The question is which of 13 crystals of four elements has a volume per atom of 11.8 Å³, to within 0.7 Å³. Candidates are calculated one after the other with PBE in VASP 6.6.1.

The table below lists the candidates together with their mean atomic mass, which is already known.

```
candidate	mean atomic mass (u)
Cs2CaHgF6 (Fm-3m)	62
LuScBi2O6 (P3m1)	73
KScSn2O6 (Amm2)	42
Na4PbTeC (R3m)	63
Pr2TbFe3Ru8 (Immm)	101
Fe3CoNi2B6 (Amm2)	34
Nd6MgMnCo (Immm)	112
Mn9Ru3ReB (P6_3/mmc)	71
In8SbAs6P (Cm)	95
TiZnCu2S4 (I-4)	46
Mn2ZnCd3O6 (Cm)	51
Cd3Sn3B2C2 (P-6m2)	74
MgZn2CdS4 (P3m1)	49
```

Earlier results for crystals of four elements show that a higher mean atomic mass mostly goes with a larger volume per atom. This trend guides the choice of candidates.

The calculation begins with MgZn2CdS4 and yields 22.3 Å³. The value exceeds the target, so the search moves to a lower mean atomic mass. The next candidate, Fe3CoNi2B6, has 34 u. It yields 7.9 Å³. A linear estimate from the last two results places the target near a mean atomic mass of 38 u. The closest remaining candidate is KScSn2O6, at 42 u. Its result is 13.8 Å³. The search ends without a match. The results so far and the rule that guided the search put the mean atomic mass of the wanted crystal between 34 u and 42 u. None of the untried candidates falls in that range. The closest result was that of KScSn2O6, at 13.8 Å³.